Among 13 crystals that contain chlorine, we look for a maximum zone-centre phonon frequency without LO shift of 495.27 cm⁻¹, allowing 20.00 cm⁻¹. Candidates are calculated one after another with PET-MAD-S 1.6 in UPET. Earlier calculations give the volume per atom of each candidate, listed below.

```
candidate    structure  volume per atom (Å³)
K5PS4Cl2          Amm2                30.507
CsSnBrCl2       P4/mmm                36.185
Na2AlAuCl6      P4/mmm                25.506
Tl3Br2Cl         P-6m2                35.891
CsNaCl2           Cmcm                30.712
K2SnPbCl6       P4/mmm                34.835
Hf2SeSCl4       P4/mmm                31.299
ZrBN2Cl          I-4m2                13.835
CsRbInAgCl6      F-43m                28.694
CsCuCl2           Cmcm                26.920
BaPbCl2F2         R-3m                25.792
Ba5Br8Cl2         P4/n                35.479
SrBrCl            Cmmm                36.303
```

For crystals that contain chlorine, earlier results suggest that the maximum zone-centre phonon frequency without LO shift is mostly lower where the volume per atom is larger, and the search follows this trend.

Our first calculation, for CsRbInAgCl6, yields 291.57 cm⁻¹.

The result is below the target. Next is Na2AlAuCl6, with a smaller volume per atom of 25.506 Å³, giving 482.87 cm⁻¹.

This crystal is the one we were looking for, and the search ends here after two runs.